### Selecting from crystals that contain molybdenum by formation energy

The question is which of 12 crystals that contain molybdenum reaches a formation energy of −0.37 eV/atom, with a tolerance of 0.04 eV/atom. r2SCAN+rVV10 calculations in VASP 6.6.1 test one candidate at a time. Earlier calculations supply the mean nearest-neighbour distance for all candidates, which are listed here.

| candidate | structure | mean nearest-neighbour distance (Å) |
|---|---|---|
| TaMo3N2 | C2/m | 2.11 |
| NbRuMo2 | P4/mmm | 2.73 |
| TiMoN2 | Imm2 | 2.15 |
| Mo4Te5SeS2 | Cm | 2.55 |
| MoTeS | P6_3mc | 2.52 |
| WMoTeSeS2 | P3m1 | 2.49 |
| MoSe2 | P6_3/mmc | 2.53 |
| MoSeS | Pm | 2.45 |
| Mo4Te7Se | Cm | 2.68 |
| ReW2MoTe8 | Pmm2 | 2.71 |
| WMo3Te3Se3S2 | Pm | 2.54 |
| NbMoS4 | Cm | 2.42 |

The choice rests on earlier results for crystals that contain molybdenum, in which a larger mean nearest-neighbour distance mostly comes with a higher formation energy.

The first candidate is MoSeS, and its formation energy comes out as −0.77 eV/atom.

That is too low, so a crystal with a larger mean nearest-neighbour distance comes next: ReW2MoTe8, with 2.71 Å. It gives −0.08 eV/atom.

Linear estimate from the last two results: a mean nearest-neighbour distance of about 2.60 Å. The closest remaining candidate is Mo4Te5SeS2, at 2.55 Å, giving −0.51 eV/atom.

The value falls short, so the next candidate has a larger mean nearest-neighbour distance: Mo4Te7Se (2.68 Å), giving −0.35 eV/atom.

This crystal is the one that was looked for, so the search ends here.